Using PBE in the unnamed plane-wave code, we look for the strain along [11-20] under uniaxial stress at which the uniaxial stress of Al7Co4Cu3 (P3m1) comes to 1.02 GPa, with a tolerance of 0.20 GPa. Our runs are limited to the settings -1.6, -0.8, +0.8 and +1.6 %.

The first run, at +1.6 %, gives 2.01 GPa. The current value is too high, and more stretching needs more tensile stress. The next setting is therefore +0.8 %. It returns 1.03 GPa. This lies within the tolerance of the target, so the search ends after two runs.